# Screening crystals of space group R3m that contain sulfur for a chosen bulk modulus

Which of these 12 crystals of space group R3m that contain sulfur has a bulk modulus of 66.8 GPa, within 1.0 GPa? To answer that, the candidates were calculated one at a time with MACE-MPA-0 in MACE. We already have the mean nearest-neighbour distance of each candidate from previous calculations. They are:

```
candidate	mean nearest-neighbour distance (Å)
Zn3Be2Se4S	2.3187
Be4CdTeS4	2.1766
Hf4TeS7	2.5790
Cd4Te2SeS	2.7143
Zn4Te2SeS	2.5077
Cd2Pb3SeS4	2.8680
MgZn2Cd2S5	2.4335
Hg4Te2SeS	2.7285
MgBe3Te2S2	2.3312
CuGeAsS	2.3111
Cd7Se2S5	2.5955
Mg4HgSe2S3	2.5209
```

Among crystals of space group R3m that contain sulfur, a larger mean nearest-neighbour distance has mostly gone with a lower bulk modulus in earlier results. I used that to guide the choice.

The first candidate is Zn4Te2SeS, and its bulk modulus comes out at 47.0 GPa.

Since the value falls short, the next candidate is Be4CdTeS4, whose mean nearest-neighbour distance of 2.1766 Å is smaller. The result is 67.2 GPa.

This is close enough to the target of 66.8 GPa, so the search ends here, after two runs.